At what biaxial strain in the (10-10) plane does Ti2O3 (R-3c) get a mean nearest-neighbour distance of 2.026 Å, within 0.001 Å? Calculations with MACE-MPA-0 in MACE answer that. Keep in mind that calculations could only be done for -1, 0, +1 and +2 %.

At 0 %, the first calculation comes out at 2.022 Å. The value so far is too low. Since stretching a crystal usually moves its atoms apart, the next setting to try is +2 %, which gave 2.033 Å.

The last two results, joined by a straight line, hit the target at roughly +0.7 %. So next is +1 %, giving 2.026 Å. That is within tolerance of the target, so the search stops here.